Search for the share of Nb replaced by W that gives Nb4C3N (P-6m2) the wanted lattice parameter a

Using VASP with PBE, a series of runs for Nb4C3N (P-6m2) was made to locate the share of Nb replaced by W that gives a lattice parameter a of 5.9952 Å to within 0.0040 Å. At 0, 8.33, 12.5 and 25 %, and at no other setting, runs could be performed.

Starting at 8.33 %, the calculation yields 6.0390 Å. This is above the target, and since a single run does not show which direction to take, a second run follows at 12.5 %, giving 6.0275 Å. A linear estimate from the last two points puts the target near 24.2 %, so the next run is at 25 %, the closest available setting. It yields 5.9925 Å. This lies within the tolerance, so the search ends here.